Tuning the mean nearest-neighbour distance of MnFe2Ni3 (P4/mmm) by biaxial strain in the (001) plane

Using GPAW 26.7.0 with PBEsol, we change the biaxial strain in the (001) plane for MnFe2Ni3 (P4/mmm) until its mean nearest-neighbour distance lies within 0.0020 Å of 2.4654 Å. Only -1, -0.5, 0, +0.5 and +1 % are available as settings for the runs.

At 0 %, the first result is 2.4531 Å.

The current result is too low. Because stretching a crystal usually moves its atoms apart, the step goes to +1 %. It gives 2.4730 Å.

A straight line through the last two results points to roughly +0.62 %. We take +0.5 %, the nearest setting available, and get 2.4649 Å.

The result is close enough to 2.4654 Å, and the search ends here.